Finding a crystal with a target bulk modulus among crystals that contain calcium

The task is to pick, from 15 crystals that contain calcium, a crystal whose bulk modulus is 57.7 GPa, within 4.0 GPa. The bulk modulus is computed with PET-OMat-S in UPET 0.3.1, one candidate after another. Here is the volume per atom for each candidate, taken from earlier calculations:

```
candidate      structure  volume per atom (Å³)
SrCa5Li3Pt3           Cm                  28.5
Ba2Ca3As2O2       I4/mmm                  25.4
Ca3Au3Sb2P           P-6                  23.3
BaCaMn2O6         P4/mmm                  11.9
CaMg2Bi2           P-3m1                  30.9
Ca2PCl              R-3m                  25.9
CaZn2Pd3          P6/mmm                  18.2
Ca4Si5Ge3            R3m                  23.3
CaLi3MnP3            R-3                  18.0
Ca2Mn2N           P4/mmm                  19.3
CaMgB8            Pmn2_1                   9.4
CaZrMn4Si4          C2/m                  15.2
CaCdO2             P-3m1                  16.4
CaNi2        cubic Laves                  15.4
SrCaLiPt              Cm                  30.3
```

For crystals that contain calcium, earlier results show that those with a larger volume per atom mostly have a lower bulk modulus. That helps decide which candidate to try next.

Starting with Ba2Ca3As2O2, the calculated bulk modulus is 42.8 GPa.

That is too low, so the next candidate should have a smaller volume per atom: Ca4Si5Ge3, with 23.3 Å³. It gives 54.3 GPa.

This crystal matches the target within tolerance, which ends the search.